Picking a crystal by density from among crystals that contain zirconium

The question here is which of 15 crystals that contain zirconium has a density of 5.366 g/cm³, within 0.100 g/cm³. We calculate the density one candidate at a time with rev-vdW-DF2 in Quantum ESPRESSO. For every candidate we already know the mean atomic mass, listed below.

```
candidate,structure,mean atomic mass (u)
ZrTeSe,P-3m1,99.27
ZrTiSe4,P2/m,75.83
ZrS2,fluorite,51.78
ZrTiSe2S2,P-3m1,60.19
ZrReTe2S2,P-6m2,99.46
ZrHf4S10,C2/m,75.05
ZrBr4,P2/c,82.17
ZrMoS4,P-6m2,52.57
ZrH4,C2/c,19.05
Zr2HfTaSe8,P2/m,97.80
ZrTiTe4,P2/m,108.25
ZrW3Te4Se4,P3m1,122.42
ZrSi3Ge2C2,P3m1,43.10
ZrHfS4,P-3m1,66.33
ZrS2,CdI2 type,51.78
```

Among crystals that contain zirconium, earlier results show that a higher mean atomic mass mostly comes with a higher density. This guides which candidate we try next.

Our first choice is ZrMoS4, and we get 4.372 g/cm³.

With the value below the target, ZrHfS4 is tried next for its higher mean atomic mass of 66.33 u. The result is 4.920 g/cm³.

If we draw a straight line through the last two points, the target sits near a mean atomic mass of 77.53 u. The nearest remaining candidate is ZrTiSe4, at 75.83 u, which gives 5.396 g/cm³.

This is the crystal we were looking for, so the search ends here.